## Identifying a crystal with a specified bulk modulus among crystals that contain gallium

A search was undertaken among 13 crystals that contain gallium for a bulk modulus of 53.7 GPa, within 5.0 GPa. Candidates are treated individually, with PET-OMAD-S in UPET 0.3.1.

Earlier calculations provide the formation energy for every candidate, as set out in the following table.

```
candidate,formation energy (eV/atom)
AlGa3InN5 (R3m),-0.61
GaAg2BSeS3 (P1),-0.37
AlGa4P5 (I-4m2),-0.43
GaInSbN (Pmm2),0.07
Al2GaAs3 (Cc),-0.39
Sc6AlGa3N10 (Amm2),-1.37
AlGa2As2P (Imm2),-0.38
Ga7AsN6 (R3m),-0.43
GaInSbP (Pmm2),-0.13
Al2GaN3 (P3m1),-1.18
GaCuS2 (I-42d),-0.62
AlGaSbAs (Pc),-0.23
Al3GaSbAs3 (Cm),-0.32
```

The choice among the candidates draws on earlier results for crystals that contain gallium, in which those with a higher formation energy mostly have a lower bulk modulus. The search started from Sc6AlGa3N10, for which the calculated bulk modulus is 211.2 GPa. Because the result is too high, a candidate with a higher formation energy followed, namely AlGaSbAs with -0.23 eV/atom. The calculated value is 55.9 GPa. The result matches the target of 53.7 GPa, so this is the crystal that was looked for.